At which biaxial strain in the (0001) plane does the mean nearest-neighbour distance of YGa3O6 (R3) reach 1.957 Å, within 0.001 Å? Calculations with PBE in the unnamed plane-wave code are used to answer this. Calculations are available at -3, -2, -1 and 0 % and at no other settings.

Starting at 0 % gives a value of 1.984 Å. With the current result too high, the next step follows from the fact that stretching a crystal usually moves its atoms apart. That step is −2 %, and its value is 1.966 Å. Fitting a straight line to the last two runs gives an estimate of about −3.0 % for the target. With −3 % as the nearest available setting, the result is 1.957 Å. Here the result agrees with the target of 1.957 Å to within the tolerance, and the search closes after three runs.